Our goal is a crystal with a band gap of 2.392 eV, allowing 0.100 eV either way. There are 12 crystals that contain nitrogen to choose from, and each calculation, done with PBE0@PBE in GPAW, covers one of them. The atomic positions and cell shapes were taken from a relaxation with PBEsol. To guide the choice, we use the mean atomic mass, which is known for all candidates:

| candidate | mean atomic mass (u) |
|---|---|
| Ge3N4 (Fd-3m) | 39.1 |
| BNO4 (I-4) | 14.8 |
| GaN (rock salt) | 41.9 |
| YInN2 (R-3m) | 57.9 |
| AlIn2N3 (P6_3mc) | 49.8 |
| La8Se3S3N4 (Pm) | 83.4 |
| CsReN2F2 (C2/c) | 64.2 |
| YInN2 (P-4m2) | 57.9 |
| SiGe5N8 (Pm) | 35.9 |
| Si3N4 (Fd-3m) | 20.0 |
| YAl4Ga4InN10 (Pm) | 36.5 |
| Al3Ga3In2N8 (Pm) | 39.5 |

To choose the next candidate, we use a trend from earlier results for crystals that contain nitrogen: where the mean atomic mass is higher, the band gap is mostly smaller.

Starting with Al3Ga3In2N8, we get 3.323 eV. Too high a result points to a higher mean atomic mass, and GaN, at 41.9 u, is calculated next, yielding 2.400 eV. This crystal fits the target, and the search is done.